Using HSE06 in the unnamed code, the band gap was computed candidate by candidate to find, among 9 crystals that contain scandium, one at 3.2 eV within 0.2 eV. The geometries were taken from an earlier relaxation with PBEsol. The previously known mean atomic mass of the candidates is tabulated below.

```
candidate,structure,mean atomic mass (u)
ScAl3Ga4O12,P1,29.8
ScFeBi2O6,P4/mmm,61.5
Sc2SiGeO7,Cm,27.5
Sc3In2N5,C2/m,43.5
YScAl2O6,I-42m,28.4
SrSc2HfO6,Pmc2_1,45.2
Sc2GeTe2Se2,Imm2,82.2
LaScO3,Pnma,46.4
ScNbO4,P-4m2,33.6
```

The selection relied on a trend observed earlier for crystals that contain scandium: where the mean atomic mass was higher, the band gap was mostly smaller. The calculation for Sc2GeTe2Se2, the first candidate, yielded 0.9 eV. The result fell short of the target, so a candidate with a lower mean atomic mass was calculated next. For ScFeBi2O6, with 61.5 u, the result was 0.0 eV. Against the expected tendency, ScFeBi2O6 gave a value further from the target. The mean atomic mass was therefore not the only factor, and the search went on. Since the value fell short of the target, the next candidate was chosen with a lower mean atomic mass. The calculation for ScNbO4 (33.6 u) yielded 3.3 eV. This crystal was therefore identified as the one sought, and the search ended after three runs.